At which biaxial strain in the (0001) plane does the volume per atom of SiS2 (CdI2 type) reach 19.42 Å³, within 0.06 Å³? We answer this with rVV10 calculations in VASP. Only the settings -1.5, 0, +1.5 and +3 % are available for runs.

The search begins at 0 %, with a result of 18.62 Å³. It is known that stretching a crystal usually gives it more volume. The value so far is too low, so the next run uses +3 %, with a result of 19.42 Å³. This meets the target of 19.42 Å³ within the tolerance, and the search stops.